This search looked for a crystal among 11 crystals that contain aluminium whose minimum direct gap was 2.6 eV to within 0.2 eV. Each candidate was calculated separately with HSE06 in VASP. Structural relaxation had been done earlier with PBE, and those structures were used as input. The candidates and their known mean atomic mass were as follows.

| candidate | structure | mean atomic mass (u) |
|---|---|---|
| AlF3 | R-3c | 21.0 |
| Sc2AlInN4 | Cmmm | 36.0 |
| Al3Ga3WO12 | R3 | 35.0 |
| Al5As4P | I-4m2 | 46.6 |
| Lu2ScAlO6 | R3 | 51.8 |
| LaYAl2O6 | P-3m1 | 37.8 |
| La2ScAlO6 | R-3 | 44.6 |
| AlCuTe2 | I-42d | 86.4 |
| Ta3Al3N8 | R-3m | 52.6 |
| AlSbAsP | P3m1 | 63.7 |
| AlGa2As3 | P3m1 | 65.2 |

In earlier results for crystals that contain aluminium, a smaller minimum direct gap was mostly found where the mean atomic mass was higher. This trend guided the search.

For the first candidate, Lu2ScAlO6, the calculated minimum direct gap was 6.5 eV.

Being too high, the value called for a crystal with a higher mean atomic mass. AlCuTe2, at 86.4 u, was chosen and gave 1.9 eV.

The value was too low. The search moved to a lower mean atomic mass with AlGa2As3 (65.2 u), which gave 1.3 eV.

With AlGa2As3, the value went the wrong way despite the rule of thumb, so mean atomic mass was not the only factor. The search was continued. To bring the value up toward the target, Ta3Al3N8 was taken next for its lower mean atomic mass of 52.6 u. The result was 2.7 eV.

Its result lay close enough to the target of 2.6 eV, so this was the crystal that was looked for.